# Finding the share of S replaced by Cl that gives TaCu3S4 (P-43m) a chosen distance to the site's neighbours

We look for the share of S replaced by Cl at which the distance to the site's neighbours of TaCu3S4 (P-43m) reaches 2.64 Å within 0.02 Å, and answer this with PBEsol calculations in VASP 6.6.1. The available settings are 0, 6.25, 12.5 and 25 %, and no others.

The first run, at 12.5 %, gives 2.76 Å.

This lies above the target, and a single run does not show which way to go, so we make a second run at 25 %, which gives 2.79 Å.

This moves away from the target, so the next run lies on the other side, at 6.25 %. It gives 2.65 Å.

With this value inside the tolerance, no further run is needed.